The question is which biaxial strain in the (001) plane brings the in-plane stress of Hf2Br3Cl3 (Cm) to -1.0 GPa, within 0.2 GPa. Calculations with PBE+D3(BJ) in VASP 6.6.1 answer it. Runs are possible only at -2, -1, +1 and +2 %.

Run one is at +2 %. It gives 1.5 GPa.

The value so far is too high. It is known that more stretching needs more tensile stress. This points to +1 %. The run there gave 0.8 GPa.

Fitting a straight line to the last two points puts the target at about -1.6 %. The run at -2 %, the nearest option, gives -1.8 GPa.

The linear estimate from the last two runs is about -1.1 %. The closest setting on offer is -1 %. The result is -0.9 GPa.

This is within the tolerance. The search ends.